Progress on finding a wanted band gap among crystals of four elements

We search 15 crystals of four elements for one with a band gap of 6.3 eV, within 0.2 eV, and calculate the band gap with r2SCAN0 in the unnamed plane-wave code for one candidate at a time. The crystal structures come from an earlier relaxation with PBE. The following table gives the known mean atomic mass for each candidate.

| candidate | mean atomic mass (u) |
|---|---|
| BaSrTi2O6 (Amm2) | 41.7 |
| ZrTiPb2O6 (I4mm) | 64.9 |
| ScAl3In2N6 (Cm) | 36.6 |
| Ga4SbAsP2 (R3m) | 67.2 |
| Pb4TeSeS2 (R3m) | 137.4 |
| BaSrHf2O6 (Cmmm) | 67.8 |
| ZnCdTeSe (R3m) | 96.1 |
| Zn3CdHgSe5 (Imm2) | 90.4 |
| Ba4SrZr5O15 (Cmmm) | 53.3 |
| ZnHgTeSe (R3m) | 118.1 |
| Ba4MgZr5O15 (Cmmm) | 50.8 |
| SiGeN2O (P2_1) | 28.9 |
| Ba4CaZr5O15 (Cmmm) | 51.4 |
| ZrSiN2O (P2_1) | 32.7 |
| Ga2P3H3O9 (P6_3/m) | 22.3 |

The search relies on earlier results for crystals of four elements, in which a higher mean atomic mass mostly comes with a smaller band gap.

First we calculate ZrSiN2O and obtain 5.5 eV. We are below the target and move to a lower mean atomic mass: Ga2P3H3O9, at 22.3 u, yields 8.3 eV. A linear estimate from the last two results suggests a mean atomic mass of roughly 29.7 u. The closest remaining candidate is SiGeN2O, with 28.9 u, whose calculation yielded 6.3 eV. This crystal is the one the search looks for, so it ends here.